Question: which of the 15 crystals of space group Imm2 has a bulk modulus of 197 GPa, within 6 GPa? I calculate the bulk modulus with PBE in VASP, one candidate at a time. Table of formation energy for the candidates, taken from earlier calculations:

| candidate | formation energy (eV/atom) |
|---|---|
| Al3PN2 | -0.9517 |
| TaNbP2 | -0.9847 |
| Zn5Te2SeS2 | -0.6069 |
| AlGa3InSb5 | -0.1369 |
| Al5As4P | -0.5129 |
| BaTiSnPbO6 | -2.2418 |
| TiMoP2 | -0.9305 |
| Zn3Te2Se | -0.5326 |
| NbVP2 | -0.9096 |
| Nb2CS | -0.6871 |
| Al2GaAs3 | -0.4380 |
| Si8GeC | 0.1833 |
| Hg3Te2Se | -0.1722 |
| Al2GaAsN2 | -0.6638 |
| Cd3Te2Se | -0.5061 |

In earlier results for crystals of space group Imm2, formation energies and bulk moduli mostly move in opposite directions, a higher formation energy with a lower bulk modulus. That guides which candidate I try.

Run 1 is Al5As4P, giving 70 GPa. That is below the target. I move to a lower formation energy and take Al3PN2 (-0.9517 eV/atom), which gives 139 GPa. The result is too low. Next is TaNbP2, with a formation energy of -0.9847 eV/atom, which is lower. It gives 196 GPa. That is the one. I stop here.